### Search for a target band gap among crystals that contain lanthanum

The aim was to find which of 10 crystals that contain lanthanum has a band gap of 4.015 eV, within 0.200 eV. Candidates were calculated one after another using r2SCAN in VASP 6.6.1.

For each candidate, the volume per atom has been calculated previously. The values are collected below.

\begin{tabular}{lr}
\hline
candidate & volume per atom (Å³) \\
\hline
La2SeO2 (P-3m1) & 20.8 \\
NaLi2LaP2 (P-3m1) & 19.1 \\
La3GeN3O2 (Fmm2) & 14.8 \\
La2YAlO6 (R-3) & 13.0 \\
La4Rh3 (I-43d) & 25.9 \\
NaLaSi2O6 (P4/mmm) & 9.5 \\
LaPdSn (half-Heusler) & 26.9 \\
Li3LaAsP (P3m1) & 18.6 \\
NaLaZr2O6 (Amm2) & 14.1 \\
La2Y2Si3 (P-6m2) & 31.7 \\
\hline
\end{tabular}

For crystals that contain lanthanum, earlier results indicate that the band gap is mostly smaller where the volume per atom is larger. The choice of candidates follows this trend.

1. The first candidate was LaPdSn, with a band gap of 0.000 eV.
2. Since the value was below the target, we chose a crystal with a smaller volume per atom. The choice was La2YAlO6, at 13.0 Å³, which gave 4.845 eV.
3. A linear estimate from the last two results places the target near a volume per atom of 15.4 Å³. The closest remaining candidate is La3GeN3O2 (14.8 Å³), which gave 2.302 eV.
4. The last two results define a straight line that reaches the target at a volume per atom of about 13.6 Å³. The nearest remaining candidate, NaLaZr2O6 with 14.1 Å³, gave 3.933 eV.

It is therefore the crystal that was looked for. The search required four runs.